### Matching a target band gap within a set of crystals of space group Cm that contain sulfur

We search 9 crystals of space group Cm that contain sulfur for one with a band gap of 1.25 eV within 0.04 eV, calculating band gap with PBE in ABINIT for one candidate at a time. All structures had been relaxed with PBEsol prior to these calculations. The following table lists the known mean atomic mass of each candidate.

| candidate | mean atomic mass (u) |
|---|---|
| CdHg3S4 | 105 |
| ZnCd4Se3S2 | 82 |
| CdHgS2 | 94 |
| Mg2SeS | 40 |
| Cd4Se3S | 90 |
| Cd3HgS4 | 83 |
| Cd2SeS | 84 |
| Cd4SeS3 | 78 |
| ZnCd4S5 | 68 |

Among crystals of space group Cm that contain sulfur, previous calculations indicate that those with a higher mean atomic mass mostly have a smaller band gap, which is used to select the next candidate.

The search starts with Mg2SeS: 3.00 eV.

This is above the target, so the next candidate has a higher mean atomic mass: Cd4SeS3, with a mean atomic mass of 78 u. It gives 0.99 eV.

A linear estimate in mean atomic mass gives about 73 u. The best match left is ZnCd4S5 (68 u), with 1.26 eV.

This crystal is therefore identified as the one sought, and no further candidates are examined.